The aim is to find, among 12 crystals that contain molybdenum, a crystal whose volume per atom is 18.9 Å³ within 0.3 Å³. Each candidate is calculated in turn with PBE+D3(BJ) in GPAW 26.7.0. The mean atomic mass of each candidate is already known:

```
candidate     structure  mean atomic mass (u)
W2Mo2TeSe4S3         Pm                 91.60
TaMo3Se8          P-6m2                 91.71
TiMoSe3S           P3m1                 68.80
MoTeSe           P2_1/m                100.84
VMo3Se3S5          P3m1                 61.33
Mo4Se5S3             Cm                 72.90
Mo2SeS3              Cm                 61.18
MoAsF             P-6m2                 63.29
MoTe4Br             P-1                114.38
Nb3MoS8              Cm                 52.60
TaMo2SbO11          R3m                 44.71
TiMo2Se3S3         P3m1                 63.65
```

The choice rests on earlier results for crystals that contain molybdenum, in which a higher mean atomic mass mostly comes with a larger volume per atom.

The first candidate is MoTe4Br, and its volume per atom comes out as 28.8 Å³.

That is too high, so a crystal with a lower mean atomic mass comes next: Mo2SeS3, with 61.18 u. It gives 17.9 Å³.

By a straight line through the last two results, the target lies at a mean atomic mass of roughly 66.06 u. Next is TiMo2Se3S3 (63.65 u), with a result of 18.6 Å³.

This crystal is the one that was looked for, so the search ends here.